The question is which pressure brings the minimum optical phonon frequency of H3C8N2O2 (P2_1) to 48.90 cm⁻¹, within 1.00 cm⁻¹. It is answered by r2SCAN+D3(BJ) calculations carried out with the unnamed code. Runs are available at 0, 1.5, 3, 4.5 and 6 GPa and at no intermediate or further settings.

At 4.5 GPa, the first calculation gives 44.47 cm⁻¹. Too low a value was obtained. With only one run the direction is unknown, so a second one is done at 6 GPa. It gives 48.43 cm⁻¹. The result is within the tolerance, which ends the search. In total, two runs were needed.